**Setting the uniaxial stress of NbW3SeS7 (Pm) by means of strain along [010] under uniaxial stress**

At which strain along [010] under uniaxial stress does the uniaxial stress of NbW3SeS7 (Pm) come to 1.48 GPa, within 0.30 GPa? The search answers this with PBE+D3(BJ) calculations in VASP 6.6.1. Calculations are available only at -1.5, -0.75, +0.75 and +1.5 %.

The first run is at +1.5 %. It gives 3.01 GPa. A result that is too high calls for a change of setting. The change is chosen because more stretching needs more tensile stress. -0.75 % is taken next. It yields -1.66 GPa. The straight line through the last two points gives +0.76 %. The nearest possible setting is +0.75 %. There the value is 1.55 GPa. With 1.55 GPa, the run at +0.75 % is within the tolerance. The search ends here.